# Finding the biaxial strain in the (110) plane that gives SrVO3 (cubic perovskite) a set mean nearest-neighbour distance

Find, with PBEsol in VASP 6.6.1, the biaxial strain in the (110) plane that gives SrVO3 (cubic perovskite) a mean nearest-neighbour distance of 2.0718 Å within 0.0010 Å. The search is restricted to the settings -2.4, -1.2, 0, +1.2 and +2.4 %.

A first run at +1.2 % yields 2.0685 Å.

Value too low. Since stretching a crystal usually moves its atoms apart, next: +2.4 %, giving 2.0720 Å.

This lies within the tolerance. Done after two runs.